Searching among crystals of space group I4/mmm for a wanted volume per atom

This section searches 9 crystals of space group I4/mmm for one with a volume per atom of 19.7 Å³. A deviation of 0.3 Å³ is allowed. Each candidate is calculated separately with r2SCAN in the unnamed code. The table below shows the known mean atomic mass of each candidate.

```
candidate     mean atomic mass (u)
YRu2Ge2                       87.3
Ge2BC2                        36.0
Ba2GeO4                       58.8
CuPdSn                        96.2
LuAu2                        189.6
CaPd2P2                       63.0
K2LaScNb4O12                  41.3
V4W3                         107.9
Si2Sn                         58.3
```

Earlier results for crystals of space group I4/mmm show a trend. Those with a higher mean atomic mass mostly have a larger volume per atom. We use this to guide the choice.

The search begins with V4W3. Its volume per atom is 14.3 Å³.

This result is too low. So the next candidate should have a higher mean atomic mass. I chose LuAu2, with a mean atomic mass of 189.6 u. It gives 19.8 Å³.

The target of 19.7 Å³ is met within the tolerance. The search over crystals took two runs.